## Finding the biaxial strain in the (001) plane that gives Ni2Pd2SiGe3 (Pm) the wanted volume per atom

Calculations with Quantum ESPRESSO at the PBE level are employed to determine the biaxial strain in the (001) plane at which the volume per atom of Ni2Pd2SiGe3 (Pm) equals 14.551 Å³ within 0.020 Å³. It should be kept in mind that the available settings are limited to -3, -2, -1 and 0 %.

Starting at 0 %, one obtains 14.798 Å³. The result so far was too high, and since stretching a crystal usually gives it more volume, the next run used −1 %, which gave 14.678 Å³. A straight line through the last two runs reaches the target at about −2.1 %, and the nearest available setting, −2 %, gives 14.561 Å³. Since this meets the target of 14.551 Å³ within the tolerance, the search ended here, having required three runs in all.